Reaching a chosen volume per atom in Ta3SiC2 (P6_3/mmc) by adjusting biaxial strain in the (0001) plane

For Ta3SiC2 (P6_3/mmc), we search for the biaxial strain in the (0001) plane that yields a volume per atom of 12.482 Å³, allowing a deviation of 0.007 Å³. Each trial is a calculation with PBEsol in the unnamed code. Runs can be made at -1.5, -1, -0.5 and 0 %, but not at values in between or beyond these.

We begin at 0 %, where the calculation yields 12.626 Å³. The result up to this point is too high. It is known that stretching a crystal usually gives it more volume, so the setting has to be shifted accordingly, and with -1 % the calculation gives 12.542 Å³.

A straight line through the last two runs reaches the target at about -1.71 %. The nearest available setting is -1.5 %, and there the result is 12.479 Å³. That is within the tolerance around the target of 12.482 Å³, which brings the search to an end.

All of the calculations mentioned above appear in the table below, listed in the order in which they were run.

| strain (%) | volume per atom (Å³) |
|---|---|
| 0 | 12.626 |
| -1 | 12.542 |
| -1.5 | 12.479 |